# A crystal with a chosen formation energy among crystals that contain niobium

To identify which of 16 crystals that contain niobium has a formation energy of -0.8021 eV/atom within 0.0500 eV/atom, we calculate the candidates one at a time with PBE+D3(BJ) in VASP.

The table below lists the volume per atom of each candidate from earlier calculations.

```
candidate            volume per atom (Å³)
Nb2W2TeSe2S5 (Pm)                    19.6
NbW3Te4Se4 (Pm)                      22.3
NbW2MoSe4S4 (P-6m2)                  18.8
TaNb3Te8 (P2/m)                      25.6
NbPtSe3S (P3m1)                      20.4
NbTe2 (CdI2 type)                    25.0
NaNbSe2O7 (Cmcm)                     13.9
Nb2WMoS8 (Cm)                        17.7
NbBiTe2Se2 (P-6m2)                   25.0
Nb2W2Te3S5 (Pm)                      20.9
NbSbAs2F2 (P-6m2)                    17.6
NbMoS4 (R3m)                         17.7
ScNbBr2N2 (Pmm2)                     19.9
NbW2S6 (Cm)                          17.6
NbPt3Se4S4 (P3m1)                    19.0
ZrHfNb2S8 (P2/m)                     19.7
```

We rely on earlier results for crystals that contain niobium, in which a larger volume per atom mostly accompanies a higher formation energy, to select among the candidates.

The first candidate, NbPt3Se4S4, gives -0.2378 eV/atom. To bring the value down, we select NaNbSe2O7, whose volume per atom of 13.9 Å³ is smaller, and obtain -1.6264 eV/atom. The value falls short of the target, and we choose NbW2MoSe4S4, whose volume per atom is larger at 18.8 Å³. It gives -0.8144 eV/atom. The result identifies this crystal as the one sought.